For Si7C (P-43m), the strain along [001] under uniaxial stress giving a mean nearest-neighbour distance of 2.1263 Å within 0.0006 Å is sought by calculation (PET-OMAD-S, UPET 0.3.1). Settings that can be run are limited to 0, +1, +2 and +3 %.

Run 1, at 0 %, gives 2.1190 Å. Value too low at this point. Because stretching a crystal usually moves its atoms apart, the correction points toward +1 %. Run at +1 %: 2.1217 Å. From a linear estimate through the last two points, the target lies at about +2.7 %. The nearest setting available is +3 %, which gives 2.1273 Å. Between +1 % and +3 %: next setting +2 %, result 2.1245 Å. Search ended without a match. The results for +2 % and +3 %, which are neighbouring settings, lie on either side of 2.1263 Å, both outside tolerance. +3 % is closest at 2.1273 Å. Interpolated setting for the target: about +2.6 %.

Each of the runs above appears in the following table, earliest first.

```
strain (%)  mean nearest-neighbour distance (Å)
0                                        2.1190
1                                        2.1217
3                                        2.1273
2                                        2.1245
```